We looked for the biaxial strain in the (001) plane that brings the in-plane stress of BaSrRu2O6 (Amm2) to 2.97 GPa (tolerance 0.60 GPa), calculating with MACE-MPA-0 in MACE. The settings open to us are limited to -2.4, -1.2, +1.2 and +2.4 %.

At −2.4 % the result is −6.32 GPa. Because more stretching needs more tensile stress, a result that is too low calls for a move towards −1.2 %. That run gives −3.10 GPa.

From the last two runs, a linear estimate gives roughly +1.1 %. The run at +1.2 %, the closest available, yields 3.02 GPa. This is close enough to 2.97 GPa, and the search ends after three runs.